## Reaching a target mean nearest-neighbour distance in ScAlGaN3 (I4mm) by adjusting the biaxial strain in the (001) plane

The question here is at which biaxial strain in the (001) plane the mean nearest-neighbour distance of ScAlGaN3 (I4mm) reaches 2.039 Å, within 0.001 Å. We answer it with MS2 calculations in GPAW 26.7.0. The available settings are limited to -3, -2, -1 and 0 %.

Starting at -3 %, the result is 2.062 Å. The value from the first run, made at one end of the range of settings, is too high. The remaining candidates all lie on one side of it. Taking -1 % next, we get 2.047 Å.

A straight line through the last two runs reaches the target at about +0.1 %. The nearest setting available is 0 %, which gives 2.040 Å. This is close enough to the target, and no further runs are needed.